### Target density for WMoS4 (P-6m2): search over biaxial strain in the (0001) plane

For WMoS4 (P-6m2), the biaxial strain in the (0001) plane giving a density of 6.274 g/cm³ within 0.030 g/cm³ is located by calculations with PBE+D3(BJ) in VASP. Runs can be performed at -3, -1.5, 0, +1.5 and +3 %, and at no other setting.

The search starts at 0 %, with a result of 6.512 g/cm³. It is known that stretching a crystal usually lowers its density. As the value was too high, the search moved to +3 %, and the result was 6.197 g/cm³.

The target lies between the results at 0 % and +3 %, so the next run is at +1.5 %, between the two. It gives 6.352 g/cm³. The target of 6.274 g/cm³ falls between the results for +1.5 % and +3 %, which are neighbouring settings. Both results miss it by more than the tolerance. The nearest is +3 %, which gives 6.197 g/cm³. On a straight line between the two, the target corresponds to roughly +2.3 %.